The aim is to find the biaxial strain in the (0001) plane at which Al2Ga2Sb3P (P3m1) has a strain normal to the plane of -1.1 % to within 0.1 %. Each run is a PBEsol calculation in VASP. Runs are restricted to -3, -1.5, +1.5 and +3 %, with no intermediate settings possible.

The first run, at +1.5 %, gives -0.7 %. The value so far is too high. Since a crystal that is stretched in a plane usually gets thinner across it, the next run uses +3 %, which gives -1.3 %. Neither +1.5 % nor +3 % gives a result within the tolerance, although the target of -1.1 % lies between them and no setting exists in between. The best is +3 %, with -1.3 %. A straight line through both results meets the target at roughly +2.5 %.